# Searching crystals that contain chlorine for a target band gap

Which of these 9 crystals that contain chlorine has a band gap of 5.315 eV, within 0.100 eV? I calculated the band gap with PBEsol in GPAW, one candidate at a time.

I collected the formation energy of the candidates from earlier calculations in this table:

```
candidate	structure	formation energy (eV/atom)
Li3Cu2Cl5	C2/m	-1.2438
Mg2PCl	P-6m2	-0.9577
Na4InBH8Cl2O8	P-4m2	-1.5153
Zn4Cd2Hg2P4Br3Cl	Fmm2	-0.3908
Cd2SbCl	R3m	-0.2567
SnPbSbCl	Amm2	-0.2650
Li6HS2Cl	C2	-1.1140
Tl4BrCl3	Pm-3m	-0.9276
Na3YCl6	R-3	-2.0646
```

Earlier results for crystals that contain chlorine show that those with a higher formation energy mostly have a smaller band gap. I used this to guide the choice. First candidate: SnPbSbCl, with 0.000 eV. Since the result is below the target, I picked Na3YCl6, with a lower formation energy of -2.0646 eV/atom. Its result is 5.297 eV. This is the crystal I was looking for, so the search ends here.